# SnS2 (CdI2 type): mean nearest-neighbour distance as a function of shear strain between [1-100] and [11-20]

The question is at which shear strain between [1-100] and [11-20] the mean nearest-neighbour distance of SnS2 (CdI2 type) reaches 2.548 Å, within 0.001 Å. Calculations with HSE06+D3 in VASP answer it. The permitted settings are 0, +1.2, +2.4 and +3.6 %. Runs at other settings are not possible.

Run one is at 0 %. It gives 2.557 Å.

The first setting tried was the outermost one available. The value it produced was too high. Only one direction is left open. The next run uses +1.2 % and returns 2.548 Å.

The tolerance is met. The search is complete after two runs.